Finding the biaxial strain in the (10-10) plane that gives Ru2B3 (P6_3/mmc) a chosen volume per atom

This page records a search for the biaxial strain in the (10-10) plane at which the volume per atom of Ru2B3 (P6_3/mmc) comes to 9.604 Å³, with a tolerance of 0.020 Å³. All runs use r2SCAN in VASP. We can run calculations at -1, 0, +1 and +2 % and at no other settings.

The search begins with a run at 0 %, giving 9.371 Å³. So far the result is too low, and we know that stretching a crystal usually gives it more volume. That points to +2 % as the next setting. It gives 9.605 Å³. That is close enough to the target of 9.604 Å³, and the search stops after two runs. Interpolated between the runs, the setting for exactly 9.604 Å³ is about +1.99 %.